MACE-MPA-0 calculations in MACE 0.3.16 locate the biaxial strain in the (001) plane that gives LaTaPb2O6 (C2/m) a mean nearest-neighbour distance of 2.151 Å, within 0.002 Å. We can run calculations only at -3, -1.5, 0, +1.5 and +3 %.

At 0 %, the first run yields 2.156 Å.

The current result is too high, and stretching a crystal usually moves its atoms apart. The search therefore tries -1.5 % next and obtains 2.144 Å. This search ends without a qualifying setting. The neighbouring settings -1.5 % and 0 % bracket the target of 2.151 Å, and neither falls within the tolerance. The closest result belongs to 0 %, at 2.156 Å. Linear interpolation between the two results gives about -0.6 % for the target.